## Adjusting the pressure to obtain a target lattice parameter c for InN (wurtzite)

We searched for the pressure that brought the lattice parameter c of InN (wurtzite) to 5.700 Å, within 0.003 Å, using TPSS calculations performed with VASP. The grid of settings comprised 0, 1.5, 3 and 4.5 GPa only.

The search began at 0 GPa, where the value was 5.766 Å. Because pressure usually shortens the lattice parameters, and the result up to that point was too high, 1.5 GPa was chosen next. It gave 5.743 Å. The straight line through the previous two runs crossed the target at about 4.3 GPa. At 4.5 GPa, the setting nearest to this, the value was 5.699 Å. With this result inside the tolerance, the search ended.